The density of Ti3NbSi2Ge2 (Pmmm) is to be brought to 6.235 g/cm³, with a tolerance of 0.020 g/cm³, by varying the pressure. All values are obtained from PBEsol calculations in Quantum ESPRESSO. Calculations can be carried out at the following settings only: 0, 2.5, 5 and 7.5 GPa.

The search is begun at 0 GPa, where 5.988 g/cm³ is found.

It is known that pressure raises the density. With the current value too low, the setting is therefore moved to 2.5 GPa, and 6.095 g/cm³ is obtained.

A straight line through the last two runs reaches the target at about 5.8 GPa. The nearest available setting is 5 GPa, which gives 6.198 g/cm³.

As the previous step was correct in direction but short of the target, the next run is made at 7.5 GPa, giving 6.295 g/cm³.

No setting meets the tolerance. The neighbouring settings 5 GPa and 7.5 GPa give results on either side of 6.235 g/cm³, and the nearer of them, from 5 GPa, is 6.198 g/cm³. Linear interpolation between the two places the target at about 6.0 GPa.